### Finding the share of Sn replaced by C that gives Si2Sn (Cm) a target lattice parameter b

For Si2Sn (Cm), the lattice parameter b should come to 3.7849 Å, within 0.0100 Å. Calculations with SevenNet-0 in SevenNet determine the share of Sn replaced by C needed. Calculations are available only at the following settings: 0, 8.33, 12.5 and 25 %.

The search begins at 0 %, with a result of 4.0837 Å. Starting at an extreme setting gave a value above the target. The remaining candidates therefore all lie on one side, and 12.5 % is tried next. The result is 4.0278 Å.

Moving further in the same direction, to 25 %, gives 3.7863 Å. With this value inside the tolerance, no further runs are needed.